### Finding the pressure at which ZnCdSe2 (P-4m2) reaches a target c-axis lattice thermal conductivity at 300 K

At what pressure does ZnCdSe2 (P-4m2) reach a c-axis lattice thermal conductivity at 300 K of 4.6 W/(m K), within 0.2 W/(m K)? Calculations with PBEsol in VASP 6.6.1 can answer that, as follows. The set of settings is fixed at 0, 2, 4 and 6 GPa, and runs outside that set are not possible.

The first run, at 2 GPa, gives 6.1 W/(m K). This is too high. One run does not show which direction to move in, so the second run is at 6 GPa, giving 3.1 W/(m K). Drawing a straight line through the last two points puts the target near 4.0 GPa. I used 4 GPa, the closest available setting, and got 4.6 W/(m K). That falls within the tolerance around the target, which ends the search.

For reference, the table below lists every run from above in the order they were run.

| pressure (GPa) | c-axis lattice thermal conductivity at 300 K (W/(m K)) |
|---|---|
| 2 | 6.1 |
| 6 | 3.1 |
| 4 | 4.6 |